# Identifying a crystal with the required maximum zone-centre phonon frequency without LO shift among crystals of space group R-3m

The aim is to identify which of 16 crystals of space group R-3m has a maximum zone-centre phonon frequency without LO shift of 701 cm⁻¹, within 30 cm⁻¹. The maximum zone-centre phonon frequency without LO shift is calculated for one candidate at a time, using PBEsol in VASP. The following table gives the mean nearest-neighbour distance of each candidate, taken from previous calculations.

```
candidate   mean nearest-neighbour distance (Å)
RbScS2                                     2.76
NaTlO2                                     2.34
Rb2CdSe2O6                                 2.00
ZnPbTe2                                    2.95
PtRu                                       2.71
AuIrS2                                     2.30
Mg6ZnO7                                    2.11
Sr2PBr                                     3.06
GaN                                        1.74
In3AgO2                                    2.13
Mg3ZnS4                                    2.56
CsLaS2                                     3.04
BaZnC2O6                                   1.53
Cs4HgP2                                    3.05
NbPt                                       2.82
Ca2NCl                                     2.55
```

For crystals of space group R-3m, previous results indicate that the maximum zone-centre phonon frequency without LO shift is mostly lower where the mean nearest-neighbour distance is larger. The next candidate is chosen on this basis.

The search begins with GaN. Its maximum zone-centre phonon frequency without LO shift is calculated to be 861 cm⁻¹.

The value lies above the target. The search therefore moves to Rb2CdSe2O6, whose mean nearest-neighbour distance of 2.00 Å is larger, and obtains 790 cm⁻¹.

On a linear estimate from the last two results, the target corresponds to a mean nearest-neighbour distance of about 2.33 Å. The candidate nearest to this is NaTlO2, at 2.34 Å, and the calculation gives 421 cm⁻¹.

From the last two results, a linear estimate indicates a mean nearest-neighbour distance of approximately 2.08 Å. The next candidate is therefore Mg6ZnO7 (2.11 Å), with the result 682 cm⁻¹.

At 682 cm⁻¹, the value for Mg6ZnO7 is sufficiently close to 701 cm⁻¹, completing the search after four runs.